Among 12 crystals of space group Pmc2_1 that contain silicon, one is sought whose density of states near the Fermi level is 0.301 states/eV per atom within 0.005 states/eV per atom. Calculations with PBEsol in the unnamed plane-wave code are run on one candidate after another.

The mean atomic mass of each candidate is known in advance and listed here.

```
candidate  mean atomic mass (u)
Rh2SiGe                   76.63
CoCuSi2                   44.66
PtIrSiGe                 122.00
CoPtSi2                   77.55
NiPtSi2                   77.49
NiIrSi2                   76.77
Zr2SiC                    55.64
Nb2SiC                    56.48
CoNiSi2                   43.45
ZrTiSi2                   48.82
PdPtSiGe                 100.55
TiPdSi2                   52.61
```

We can use a trend seen before in crystals of space group Pmc2_1 that contain silicon: a higher mean atomic mass mostly comes with a lower density of states near the Fermi level. It points to the next candidate.

We start with Zr2SiC and get 0.246 states/eV per atom. That is too low, so next is a crystal with a lower mean atomic mass. This is CoNiSi2, at 43.45 u, and it gives 0.331 states/eV per atom. By a linear estimate, the target needs a mean atomic mass of about 47.75 u. Among the remaining crystals, ZrTiSi2 is closest at 48.82 u. Its result is 0.292 states/eV per atom. The linear estimate is a mean atomic mass of about 47.58 u. CoCuSi2, whose mean atomic mass is 44.66 u, comes nearest and gives 0.298 states/eV per atom. That matches 0.301 states/eV per atom within the tolerance, so this is our crystal.